Step by step: reaching a chosen in-plane stress in GaBP2 (P3m1) by changing the biaxial strain in the (0001) plane

We want to find the biaxial strain in the (0001) plane at which GaBP2 (P3m1) has an in-plane stress of 3.340 GPa, allowing 0.300 GPa either way. Each run is a calculation with SevenNet-l3i5 in SevenNet 0.13.0. Runs are available at -2, -1, +1 and +2 % and at no other settings.

The first run, at −1 %, gives −1.735 GPa. The result is too low, and more stretching needs more tensile stress. Following that, we choose +1 % for the next run and obtain 1.711 GPa. Drawing a straight line through the last two results, we expect the target near +1.9 %. We run at +2 %, the closest setting we can use, and get 3.268 GPa. We are now close enough to the target of 3.340 GPa, and the search is complete after three runs.